On the pressure required for a given lattice parameter c of TiSi2O6 (C222)

The question is at which pressure the lattice parameter c of TiSi2O6 (C222) reaches 5.7460 Å, within 0.0040 Å. I approached it with rigid-ion Morse calculations in LAMMPS. Calculations can only be run at the following settings: 0, 3, 6 and 12 GPa.

At 0 GPa, the calculation gives 5.8288 Å. Because pressure usually shortens the lattice parameters, and the current value is too high, the appropriate next step is 6 GPa. The run there gives 5.7674 Å. The direction was correct but the step too short, so I went on to 12 GPa, which gave 5.7443 Å. This lies within the tolerance, so the search ends here. For reference, interpolation between the calculated points puts the exact value of 5.7460 Å at roughly 11.56 GPa.

Below is a summary of every run mentioned above, listed in the order in which it was made.

```
pressure (GPa)	c (Å)
0	5.8288
6	5.7674
12	5.7443
```